**Search among crystals of space group Fm-3m for a specified value of the volume per atom**

Calculations with PBE in VASP are used to find, among 12 crystals of space group Fm-3m, a crystal whose volume per atom equals 17.63 Å³ to within 0.80 Å³. Only one candidate is calculated at a time. The candidates are listed below together with their mean atomic masses, which are known in advance.

```
candidate	mean atomic mass (u)
Si3B	23.77
NaYCl6	40.57
Fe3Pb	93.68
Cu6O	56.75
CaHfH6	28.08
Ba3H8	38.19
As7O	67.56
Si6C	25.79
C3N	12.51
CaPtCl6	55.98
TaAg2Br6	97.35
Bi3F	161.48
```

The choice of the next candidate was guided by earlier results for crystals of space group Fm-3m, according to which the volume per atom mostly rises with the mean atomic mass.

A first calculation is performed for TaAg2Br6 and yields a volume per atom of 30.47 Å³.

As the value exceeds the target, a candidate with a lower mean atomic mass is chosen, namely NaYCl6 (40.57 u), which yields 39.17 Å³.

The rule of thumb is not followed by NaYCl6, whose result moved away from the target. Factors other than the mean atomic mass therefore play a role, and the search is continued. With the result above the target, C3N is selected next for its lower mean atomic mass of 12.51 u. This yields 6.89 Å³.

A straight line through the last two results places the target at a mean atomic mass of about 21.85 u. Of the remaining candidates, Si3B (23.77 u) comes closest and gives 12.62 Å³.

Assuming a linear relation between the last two points, the target corresponds to a mean atomic mass of roughly 33.62 u. Among the candidates left, Ba3H8 is closest at 38.19 u, and it yields 21.87 Å³.

Based on a straight line through the last two values, the target lies at a mean atomic mass of approximately 31.58 u. The closest candidate not yet calculated is CaHfH6, at 28.08 u, and its result is 17.60 Å³.

This is within the tolerance of the target, 17.63 Å³, and this crystal is therefore identified as the one sought. The search ended after six runs.